### Linear thermal expansion coefficient at 300 K across crystals of four elements and the search for a target value

Using PBEsol in VASP 6.6.1, the linear thermal expansion coefficient at 300 K of 8 crystals of four elements is calculated one at a time until one comes to 7.2 ×10⁻⁶/K, within 0.5 ×10⁻⁶/K. For reference, these are the formation energies of the candidates, known from earlier calculations:

| candidate | structure | formation energy (eV/atom) |
|---|---|---|
| SrAlGeH | P3m1 | −0.546 |
| HfTaNbC3 | I4mm | −0.789 |
| Al2GaAs2P | Cm | −0.431 |
| LiAgPtSn | F-43m | −0.444 |
| SrZnSbF | P4/nmm | −1.781 |
| CdCu2SiTe4 | I-42m | −0.136 |
| Mg4Ni3AgSb4 | P-43m | −0.386 |
| Sr2H2BrCl | P4mm | −1.567 |

For crystals of four elements, earlier results suggest that the formation energy and the linear thermal expansion coefficient at 300 K mostly move in opposite directions: a higher formation energy tends to mean a smaller linear thermal expansion coefficient at 300 K. I chose the candidates with this in mind.

Starting with LiAgPtSn, the result was 15.1 ×10⁻⁶/K. Too high, so the search moved to a higher formation energy. The next candidate, CdCu2SiTe4 with −0.136 eV/atom, gave 7.4 ×10⁻⁶/K. Since that is close enough to 7.2 ×10⁻⁶/K, this crystal is the one the search was meant to find, and the search ends after two runs.